The strain along [0001] under uniaxial stress at which Nb4InC3 (P6_3/mmc) attains a chosen uniaxial stress

The aim here is to find the strain along [0001] under uniaxial stress at which Nb4InC3 (P6_3/mmc) has a uniaxial stress of -2.313 GPa to within 0.500 GPa. We address this with PBEsol in VASP. Runs are available at -1.6, -0.8, +0.8 and +1.6 % and at no other settings.

Beginning at +1.6 %, we find 4.871 GPa. The value so far is too high. Since more stretching needs more tensile stress, the next run moved to -0.8 %, which gave -2.600 GPa. The result falls within the tolerance, so this setting is the one we keep.